**A target minimum direct gap among crystals that contain nitrogen**

We're looking among 12 crystals that contain nitrogen for one with a minimum direct gap of 1.2 eV, give or take 0.1 eV. Each candidate is calculated with PBE in FLEUR, one after the other. What we already know for every candidate is the mean atomic mass, listed here.

\begin{tabular}{lr}
\hline
candidate & mean atomic mass (u) \\
\hline
YSc2InN4 (P4/mmm) & 43.71 \\
ScAlGa2N4 (P3m1) & 33.43 \\
Sc2AlGaN4 (R3m) & 30.33 \\
GaAlN2 (P-4m2) & 31.18 \\
SiGe5N8 (F-43m) & 35.95 \\
ScGaN2 (P-4m2) & 35.67 \\
Sn3N4 (Fd-3m) & 58.88 \\
Sc2BiN3 (Immm) & 56.82 \\
Sc3AlGa2N6 (P3m1) & 32.11 \\
Sc3GaN4 (Pmmm) & 32.58 \\
SiGe4SnN8 (C2/m) & 39.24 \\
Sc3GaInN5 (R3m) & 38.94 \\
\hline
\end{tabular}

Among crystals that contain nitrogen, a higher mean atomic mass has mostly gone with a smaller minimum direct gap in earlier results, so we can use the mean atomic mass as a guide. Let's begin with ScAlGa2N4. Its minimum direct gap is 2.4 eV. We're over the target, so the next candidate should have a higher mean atomic mass. YSc2InN4 has 43.71 u, and it comes out at 0.3 eV. The linear estimate says a mean atomic mass of about 39.30 u. The best match left is SiGe4SnN8, with 39.24 u, and it comes out at 1.2 eV. That is within the tolerance, so this crystal is the one we were looking for, found after three runs.